Question: which of 11 crystals that contain strontium has a formation energy of -3.429 eV/atom, within 0.100 eV/atom? The formation energy is calculated for one candidate at a time with MACE-MPA-0 in MACE.

Candidates and their volume per atom from prior calculations:

```
candidate             volume per atom (Å³)
SrICl (half-Heusler)                  36.7
SrZrTiPbO6 (Pmm2)                     14.0
KSrNbSbO6 (F-43m)                     14.1
Sr2HfTiO6 (P4/m)                      13.1
Sr4TiSnO8 (C2/m)                      14.6
Sr5TeSe4 (I4/m)                       32.5
Sr2ZrNbO6 (P4/m)                      14.0
BaSrTiPbO6 (Cm)                       14.2
SrPbP (P-6m2)                         29.6
SrGeS3 (R32)                          24.2
SrGeSe3 (R32)                         28.3
```

Guide for the search: in crystals that contain strontium, earlier results pair a larger volume per atom mostly with a higher formation energy.

First candidate: SrZrTiPbO6, with a formation energy of -2.926 eV/atom. The result is too high. The next candidate is Sr2HfTiO6, with a smaller volume per atom of 13.1 Å³. It gives -3.404 eV/atom. This crystal is the one sought. Search complete.